Among 15 crystals that contain tantalum, the task is to identify a crystal whose maximum zone-centre phonon frequency without LO shift equals 460.6 cm⁻¹ within 20.0 cm⁻¹. Each candidate in turn is calculated with PET-OMAD-S in UPET 0.3.1. The following table collects the mean nearest-neighbour distance of every candidate, taken from earlier calculations.

```
candidate  structure  mean nearest-neighbour distance (Å)
Ta4VWC6         P3m1                                 2.18
TiTa2Ru3      P4/mmm                                 2.68
Ta6AlPt         Pm-3                                 2.64
ZrTaGe2         Pmmm                                 2.67
TaMoN2         P-3m1                                 2.19
Ta5Nb           P2/m                                 2.82
TaS4          P4/mcc                                 2.25
Ta2NbCN2       P-6m2                                 2.22
Ta2MoS8         Cmmm                                 2.32
Ta3Nb2C5         R3m                                 2.11
Ta3NbWMo3       Cmm2                                 2.75
TaSi2C3        I-4m2                                 1.94
TaPt2Si       Pmc2_1                                 2.52
TaWMo3            Cm                                 2.72
Ta5Nb           Pmm2                                 2.69
```

For crystals that contain tantalum, it is known from earlier results that the mean nearest-neighbour distance and the maximum zone-centre phonon frequency without LO shift mostly move in opposite directions: those with a larger mean nearest-neighbour distance tend to have a lower maximum zone-centre phonon frequency without LO shift. This served as a guide in choosing.

Starting with Ta3NbWMo3, the calculated maximum zone-centre phonon frequency without LO shift is 223.5 cm⁻¹. With the result too low, TaPt2Si is chosen next for its smaller mean nearest-neighbour distance of 2.52 Å. It gives 344.4 cm⁻¹. The last two results define a straight line that reaches the target at a mean nearest-neighbour distance of about 2.30 Å. Of the candidates not yet calculated, Ta2MoS8 (2.32 Å) is closest, and its result is 470.4 cm⁻¹. This value meets the target within the tolerance, so this crystal is the one being looked for.